Target: an effective hole mass of 3.12 mₑ for TiO2 (P4_2/mnm), within 0.03 mₑ. Variable: shear strain between [110] and [001]. Method: PBEsol in VASP 6.6.1. The calculations can be done at 0, +1.8, +3.6 and +5.4 % and at no other setting.

A first calculation at 0 % yields 3.01 mₑ. A value that is too low at an end setting leaves one direction open. The search takes that direction. +3.6 % gives 3.20 mₑ. The last two runs define a straight line. It hits the target near +2.1 %. The run at +1.8 %, the nearest setting, gives 3.06 mₑ. Neighbouring settings +1.8 % and +3.6 % bracket the target 3.12 mₑ. Both results miss the tolerance. So no available setting works. The nearest result belongs to +1.8 %: 3.06 mₑ. Interpolating linearly gives about +2.6 %.